Ga2O3 (C2/m): locating the share of Ga replaced by Sn that yields a chosen maximum gap near the Fermi level

The aim is to find the share of Ga replaced by Sn that brings the maximum gap near the Fermi level of Ga2O3 (C2/m) to 0.493 eV, within a tolerance of 0.080 eV. The calculations are carried out with LDA in CP2K 2026.2. The geometries were not relaxed in these calculations but taken from an earlier relaxation with r2SCAN. No settings other than 0, 8.33, 12.5 and 25 % could be computed in this series.

A first calculation was made at 0 %. It gave 2.090 eV. Because the first run was made at the extreme setting and its result was too high, the search can proceed in one direction only. The run at 12.5 % followed and gave 1.185 eV. The last two results, joined by a straight line, indicate roughly 22.1 %. At 25 %, the closest setting, the result was 0.477 eV. This result falls within the accepted tolerance around the target of 0.493 eV. No further setting was tested.

All runs mentioned so far are summarised below, in the order they were made.

| share replaced (%) | max. gap near the Fermi level (eV) |
|---|---|
| 0 | 2.090 |
| 12.5 | 1.185 |
| 25 | 0.477 |